The following runs, performed with LDA in Quantum ESPRESSO, seek the pressure that brings the lattice parameter a of Ni (I4/mmm) to 2.8662 Å, with a tolerance of 0.0020 Å. Calculations are available only at the following settings: 0, 2, 4 and 8 GPa.

Starting at 4 GPa, the value obtained is 2.8480 Å. So far the result is too low. It is known that pressure usually shortens the lattice parameters. The search therefore moves to 0 GPa, which yields 2.8653 Å. This value meets the target of 2.8662 Å within the tolerance, which concludes the search.